Among 15 crystals of three elements, which one has a Debye temperature of 237 K to within 20 K? I find out by calculating candidates one by one with PBEsol, in VASP.

Known beforehand is the mean atomic mass of each candidate. It is listed here.

| candidate | structure | mean atomic mass (u) |
|---|---|---|
| Ge5SnN8 | I-4 | 42.42 |
| Y2MgS4 | spinel | 47.19 |
| RuWSi2 | Heusler | 85.27 |
| HfPdSi | half-Heusler | 104.33 |
| Al2SbAs | R3m | 62.66 |
| GeSnPb2 | P-4m2 | 151.44 |
| Na8SO3 | Pm-3m | 22.00 |
| Al4PN3 | Cm | 22.62 |
| KTiS2 | P-3m1 | 37.77 |
| CuAgSn2 | P-3m1 | 102.21 |
| Hf2AlRu3 | P-3m1 | 114.53 |
| Hf2NbC3 | I4/mmm | 80.99 |
| Ag2AuSn | P-3m1 | 132.85 |
| Cd5Te4Se | I-4m2 | 115.14 |
| TlAgS | Pnma | 114.77 |

Among crystals of three elements, a higher mean atomic mass has mostly gone with a lower Debye temperature in earlier results. I let this guide which candidate to try.

1. I start with Ag2AuSn and obtain 175 K.
2. Since the result lies below the target, I choose a candidate with a lower mean atomic mass. It is Cd5Te4Se (115.14 u), and the result is 164 K.
3. This goes against the rule: Cd5Te4Se lies further from the target than before. So mean atomic mass alone does not settle the matter, and I continue. To bring the value up I take CuAgSn2, whose mean atomic mass of 102.21 u is lower. It yields 231 K.

So this is the crystal the search was meant to find.